**Finding the biaxial strain in its plane that gives Sb2TeSe2 (single layer) the wanted minimum direct gap**

For Sb2TeSe2 (single layer), I look for the biaxial strain in its plane that brings the minimum direct gap to 0.94 eV, with a tolerance of 0.01 eV. Each run is a rev-vdW-DF2 calculation in CP2K. For this question, I am limited to 0, +1.5, +3 and +4.5 %.

My first run is at +3 %. The result is 0.98 eV.

That is too high, and a single run does not tell me which way to go, so I make a second run at +1.5 %. It gives 1.01 eV.

The linear estimate from the last two runs puts the target at about +5.0 %. The nearest setting I can use is +4.5 %, and there I get 0.94 eV.

That is close enough to the target of 0.94 eV, and I stop after three runs.